The question is which biaxial strain in the (11-20) plane brings the density of GaInO3 (R3c) to 7.05 g/cm³, within 0.01 g/cm³. Calculations with r2SCAN in VASP answer it. Runs are available only at -1.6, -0.8, 0, +0.8 and +1.6 %.

First run, at +0.8 %: 6.92 g/cm³. The value is too low. Since stretching a crystal usually lowers its density, the next setting is -0.8 %, which gives 7.05 g/cm³. The target is 7.05 g/cm³, and this result is within tolerance. The search ends after two runs.